### Searching among crystals of three elements for a chosen minimum direct gap

Among 12 crystals of three elements, we look for one whose minimum direct gap is 4.818 eV, to within 0.200 eV. Each candidate is calculated separately with PBE0@PBE, using GPAW. The crystal structures used here had been relaxed beforehand with PBE. Below, the candidates are listed with their mean atomic mass, which we know beforehand.

```
candidate	structure	mean atomic mass (u)
CaHCl	P6_3/mmc	25.51
CsTlCl2	P-3m1	102.05
YAlO3	R-3c	32.78
CsPbI3	P4/mbm	144.16
AlGa3O6	Cm	33.21
TlSbTe2	R-3m	145.34
GaAlN2	Pmn2_1	31.18
Zr3HfO8	P-4m2	48.35
ZnSnO3	R3c	46.42
Zr3HfS8	P-4m2	59.05
GaIn3P4	P-43m	67.26
GePN3	Amm2	29.12
```

For crystals of three elements, earlier results suggest a simple trend: the mean atomic mass and the minimum direct gap tend to move in opposite directions, so a higher mean atomic mass mostly means a smaller minimum direct gap. We let this trend guide the search. Our starting candidate is Zr3HfS8. Its minimum direct gap turns out to be 2.634 eV. The result is below the target. We therefore choose a candidate with a lower mean atomic mass, namely CaHCl at 25.51 u, and obtain 5.810 eV. From a linear estimate based on the last two runs, the target should lie at a mean atomic mass near 35.99 u. The closest candidate left is AlGa3O6, with 33.21 u. Its result is 5.014 eV. With this, the target of 4.818 eV is met, and the search among the crystals ends.